We want to find, among 14 crystals of space group Pm-3m, one whose longitudinal speed of sound is 4.950 km/s to within 0.200 km/s. Each candidate is calculated in turn with PBEsol in Quantum ESPRESSO. From previous calculations we already know the volume per atom of each candidate. These values are listed here.

<table>
<tr><th>candidate</th><th>volume per atom (Å³)</th></tr>
<tr><td>Sr4S3O</td><td>24.56</td></tr>
<tr><td>Y4Se3S</td><td>22.35</td></tr>
<tr><td>K4ClF3</td><td>22.33</td></tr>
<tr><td>Cs3LiF4</td><td>23.85</td></tr>
<tr><td>KLi3Br4</td><td>24.89</td></tr>
<tr><td>Sr4TeS3</td><td>29.19</td></tr>
<tr><td>Sr3PCl3</td><td>30.11</td></tr>
<tr><td>Ca4S3O</td><td>20.49</td></tr>
<tr><td>Pb4SeS3</td><td>26.41</td></tr>
<tr><td>RbAg3Br4</td><td>26.52</td></tr>
<tr><td>NbSi3N4</td><td>9.80</td></tr>
<tr><td>K4H3F</td><td>20.50</td></tr>
<tr><td>Na8S3O</td><td>20.68</td></tr>
<tr><td>K3LiI4</td><td>39.29</td></tr>
</table>

Among crystals of space group Pm-3m, a larger volume per atom has mostly gone together with a lower longitudinal speed of sound in earlier results. We use this to choose the next candidate.

Starting with KLi3Br4, the longitudinal speed of sound is 3.574 km/s. Below target. The next choice is Ca4S3O, with a smaller volume per atom of 20.49 Å³. Its result is 6.851 km/s. A straight line through the last two results puts the target at a volume per atom of about 23.04 Å³. Of the remaining candidates, Y4Se3S comes nearest with 22.35 Å³, and it gives 4.940 km/s. This is the crystal we were looking for, so the search ends here, after three runs.